Candidates from 12 crystals of space group I4mm are calculated one by one with PET-OMat-S in UPET 0.3.1 until one has a maximum zone-centre phonon frequency without LO shift of 591.88 cm⁻¹ within 10.00 cm⁻¹.

From earlier calculations, the candidates have the following bulk moduli.

```
candidate    bulk modulus (GPa)
HfPdBi                     86.4
CeCo2GeSn                  94.9
NiCu3Ru                   179.8
HfTi3CrN5                 250.9
LaRhSn3                    74.1
TiTaNb5N7                 293.2
Ni4Pd3SiGe4               142.6
NiCu4Ag2                  126.0
AlNiAg                    121.2
ZrHf2CN2                  241.2
Nb3ZnNi                   154.6
NbWMoSi6                  192.5
```

Since earlier results for crystals of space group I4mm show that a higher bulk modulus mostly goes with a higher maximum zone-centre phonon frequency without LO shift, the choice follows this trend.

The first candidate, AlNiAg, gives 290.96 cm⁻¹. Since the result is too low, we turn to a higher bulk modulus and take HfTi3CrN5 (250.9 GPa). It gives 585.33 cm⁻¹. It is thus the crystal sought, identified after two runs.